Question: what biaxial strain in the (001) plane gives WSiC2 (Cm) a density of 8.70 g/cm³, within 0.01 g/cm³? The runs below use PBEsol as implemented in GPAW 26.7.0. The settings I can compute are limited to -2.4, -1.6, -0.8 and 0 %.

The first run, at 0 %, gives 8.51 g/cm³. Result so far: too low. It is known that stretching a crystal usually lowers its density, which points to -1.6 %. That run gives 8.70 g/cm³. This meets the target within the tolerance, which ends the search after two runs.